Problem: at which strain along [0001] under uniaxial stress does the maximum zone-centre phonon frequency without LO shift of GdGa3O6 (R3) reach 641.8 cm⁻¹, to within 1.0 cm⁻¹? We answer this with PET-OMat-S calculations in UPET 0.3.1. Keep in mind that calculations are available only at -2.4, -1.2, 0, +1.2 and +2.4 %, so the answer has to be one of these settings.

Starting at 0 %, we find 632.4 cm⁻¹. The result falls short of the target. A second point is needed to see the trend, and at -2.4 % we find 644.5 cm⁻¹. With the target bracketed by -2.4 % and 0 %, we choose -1.2 % between them and get 638.2 cm⁻¹. We have run out of settings. The results for -2.4 % and -1.2 %, two neighbours in the list, bracket the target of 641.8 cm⁻¹, but each misses it by more than the tolerance allows. The nearer one is -2.4 % with 644.5 cm⁻¹. Linear interpolation between the two suggests a value of about -1.9 % would hit the target.